We want the pressure at which TaNb2VN4 (Pmm2) has a mean nearest-neighbour distance of 2.171 Å, give or take 0.001 Å. I used PET-MAD-S 1.6 in UPET to find it. Any run would have to use one of 0, 3, 6 and 9 GPa.

I started at 6 GPa. That gives 2.163 Å.

The current value is too low. The relevant fact here is that pressure usually brings the atoms closer together. Following it, the next setting is 3 GPa. That run gives 2.171 Å. That is close enough to the target of 2.171 Å, and I stopped there.